## Cs2PdC2 (P-3m1): the pressure required for a given lattice parameter a

The question was at which pressure the lattice parameter a of Cs2PdC2 (P-3m1) reaches 5.54 Å, within 0.01 Å. It was answered by calculations with PBE in Quantum ESPRESSO 7.5. Runs can only be carried out at the following settings: 0, 0.5, 1 and 2 GPa.

First, a run at 0 GPa was made, giving 5.74 Å. Because the result so far was too high and pressure usually shortens the lattice parameters, 0.5 GPa was chosen next. It gave 5.68 Å. From a straight line through the last two runs, the target is expected at about 1.67 GPa. The closest available setting is 2 GPa, and it gave 5.54 Å. The tolerance is met by this value, so the search was concluded.